A target band gap among films that contain nitrogen

The task was to identify, among 10 films that contain nitrogen, a crystal with a band gap of 1.16 eV ± 0.10 eV. I calculated candidates one by one using r2SCAN in VASP.

Earlier calculations provide the mean nearest-neighbour distance for all candidates. I list them here.

| candidate | crystal structure | film | mean nearest-neighbour distance (Å) |
|---|---|---|---|
| YScInN3(110) | I4mm | 9.4 Å | 2.25 |
| AlN(110) | zinc blende | 9.3 Å | 1.84 |
| Ta3WN4(100) | Imm2 | 5.8 Å | 2.10 |
| ScAl5N6(010) | C2/m | 8.8 Å | 1.95 |
| InN(10-10) | wurtzite | 9.2 Å | 2.10 |
| YScN2(100) | P4/nmm | 8.4 Å | 2.20 |
| TaWN2(11-20) | P-6m2 | 4.3 Å | 2.10 |
| AlBN2(11-20) | P3m1 | 7.1 Å | 1.59 |
| Hf2TiCN2(11-20) | P3m1 | 9.5 Å | 2.13 |
| ScGaN2(11-20) | P3m1 | 8.4 Å | 1.95 |

To choose among the candidates, I rely on earlier results for films that contain nitrogen, which show that those with a larger mean nearest-neighbour distance mostly have a smaller band gap. I began with AlBN2(11-20), whose band gap I calculated as 2.96 eV. Since the value exceeds the target, I took ScAl5N6(010), whose mean nearest-neighbour distance is larger at 1.95 Å. The result was 1.15 eV. This crystal is the one I was looking for.